We determine, with PET-OMat-S in UPET, the biaxial strain in the (001) plane at which Ni3Cu3Sn2 (Pm) attains a volume per atom of 13.555 Å³ to within 0.040 Å³. Calculations are available only at -3, -1.5, 0, +1.5 and +3 %.

A first calculation at +3 % yields 14.051 Å³. With the value too high, the next step follows from physics: stretching a crystal usually gives it more volume. Hence 0 %, giving 13.571 Å³. The result lies within tolerance, so the search stops after two runs.